The search covered 8 crystals with the zinc-blende structure, and the aim was an effective electron mass of 0.091 mₑ, within 0.010 mₑ. The effective electron mass was obtained for each candidate in turn with AM05 in VASP.

The minimum direct gap of each candidate was known from earlier calculations and is listed in the following table.

| candidate | minimum direct gap (eV) |
|---|---|
| MgTe | 2.4 |
| CdSe | 0.6 |
| GaP | 1.9 |
| ZnTe | 1.3 |
| BeTe | 3.6 |
| CdTe | 0.7 |
| SiC | 4.4 |
| BeSe | 4.3 |

Among crystals with the zinc-blende structure, a larger minimum direct gap had mostly gone with a larger effective electron mass in earlier results. The choice of candidates followed this trend.

A first calculation, for CdTe, gave an effective electron mass of 0.058 mₑ. Too low a value led to ZnTe, whose minimum direct gap of 1.3 eV was larger. The calculation gave 0.086 mₑ. It was thus the crystal that had been looked for, with a result matching the target of 0.091 mₑ.